Which of 12 crystals that contain lanthanum has a formation energy of -2.62 eV/atom, within 0.10 eV/atom? We answer this by calculating candidates one by one with PBE in GPAW.

We begin from the volume per atom of each candidate, known from earlier calculations and shown in the table below.

```
candidate   structure  volume per atom (Å³)
LaTiO3          P-3m1                  13.4
LaIn2Sn        P4/mmm                  27.5
LaAlPbO4         I4mm                  13.3
LaAl2BiO6         R32                  11.2
Sr2LaIn       Heusler                  38.2
La2Be3AsP3      P-6m2                  22.8
LaZrGa2Pb2       Amm2                  25.8
LaScNb2O8         I-4                  12.7
RbLaMgMoO6      F-43m                  12.8
CsLaIrO4         I4mm                  15.3
La2TiFeO6       Fm-3m                  12.4
LaYCo4P4         C2/m                  14.7
```

The choice is guided by a trend seen in earlier results for crystals that contain lanthanum: a larger volume per atom mostly comes with a higher formation energy.

For La2Be3AsP3, the first candidate, the result is -0.66 eV/atom.

The value lies above the target, so the next candidate should have a smaller volume per atom. We choose LaAl2BiO6 (11.2 Å³) and obtain -2.63 eV/atom.

This is the crystal that was sought, so the search ends here.